Question: at what pressure is the minimum direct gap of HfSnO4 (I4_1/a) equal to 3.77 eV, within 0.02 eV? Method: MS2 calculations with VASP 6.6.1. The choice is limited to 0, 4, 8 and 12 GPa, the only settings at which runs can be made.

A first run at 0 GPa gives 3.50 eV.

The first result, taken at an end of the range, was too low. That leaves settings on one side only, so we go on with 4 GPa, which yields 3.65 eV.

From the last two runs, a linear estimate puts the target at about 7.2 GPa. At 8 GPa, the nearest available setting, the result is 3.78 eV.

This is within the tolerance, so the search stops here.